## Searching among crystals that contain scandium for a given formation energy

Calculations with r2SCAN, carried out in VASP for one candidate after another, are used to find which of 16 crystals that contain scandium has a formation energy of -2.6307 eV/atom within 0.0800 eV/atom. Earlier calculations give the mean nearest-neighbour distance of each candidate, as listed in the following table.

```json
[
  {"candidate": "Sc4InBN6", "structure": "P3m1", "mean nearest-neighbour distance (Å)": 1.98},
  {"candidate": "ScAl5N6", "structure": "P-4m2", "mean nearest-neighbour distance (Å)": 1.92},
  {"candidate": "ScAlGaInAs4", "structure": "Pm", "mean nearest-neighbour distance (Å)": 2.51},
  {"candidate": "ScBiO3", "structure": "R3c", "mean nearest-neighbour distance (Å)": 2.11},
  {"candidate": "ScVPb2O6", "structure": "P4/mmm", "mean nearest-neighbour distance (Å)": 2.09},
  {"candidate": "YSc2InN4", "structure": "C2/m", "mean nearest-neighbour distance (Å)": 2.28},
  {"candidate": "YScBN3", "structure": "C2/m", "mean nearest-neighbour distance (Å)": 1.80},
  {"candidate": "ScIn3N4", "structure": "Cm", "mean nearest-neighbour distance (Å)": 2.14},
  {"candidate": "Sc4GaN5", "structure": "R3m", "mean nearest-neighbour distance (Å)": 2.06},
  {"candidate": "ScRu2", "structure": "P6_3/mmc", "mean nearest-neighbour distance (Å)": 2.67},
  {"candidate": "YScAl2N4", "structure": "P2/m", "mean nearest-neighbour distance (Å)": 2.15},
  {"candidate": "YSc2In3N6", "structure": "C2/m", "mean nearest-neighbour distance (Å)": 2.28},
  {"candidate": "Sc3InN4", "structure": "P2_1/m", "mean nearest-neighbour distance (Å)": 2.25},
  {"candidate": "Y2ScAlN4", "structure": "Cm", "mean nearest-neighbour distance (Å)": 2.15},
  {"candidate": "ScSb2S4I", "structure": "P4/mmm", "mean nearest-neighbour distance (Å)": 2.70},
  {"candidate": "ScTaO4", "structure": "P2/c", "mean nearest-neighbour distance (Å)": 1.96}
]
```

Among crystals that contain scandium, a larger mean nearest-neighbour distance has mostly gone together with a higher formation energy in earlier results, and the search makes use of this. We begin with YSc2InN4, which gives -1.5581 eV/atom. Being too high, the value points to a smaller mean nearest-neighbour distance. Accordingly, ScTaO4 (1.96 Å) is calculated next, giving -3.5105 eV/atom. The linear estimate from the last two results is a mean nearest-neighbour distance of about 2.10 Å. Closest to this among those left is ScBiO3 at 2.11 Å, giving -2.5801 eV/atom. That matches the target of -2.6307 eV/atom within the tolerance, so this is the crystal that was looked for.